# Tuning the change in volume per atom of BaZrAl4Au4 (P4mm) by pressure

At what pressure does BaZrAl4Au4 (P4mm) have a change in volume per atom of -4.926 %, within 0.300 %? PBE runs in VASP 6.6.1 are used to find out. The available settings are 2, 4, 6 and 8 GPa, and nothing in between can be run.

A first calculation at 6 GPa returns -5.913 %. Below target. A second run at 8 GPa is needed to see the direction, and it gives -7.484 %.

The last two results, joined by a straight line, point to about 4.7 GPa. At 4 GPa, the closest setting, the value is -4.179 %. With 4 GPa and 6 GPa adjacent and the target of -4.926 % between their results, the search can go no further. Each misses the tolerance. The closer one is 4 GPa, giving -4.179 %. A line through both results meets the target at about 4.9 GPa.

The table gives every run, in order of execution.

```
pressure (GPa),change in volume (%)
6,-5.913
8,-7.484
4,-4.179
```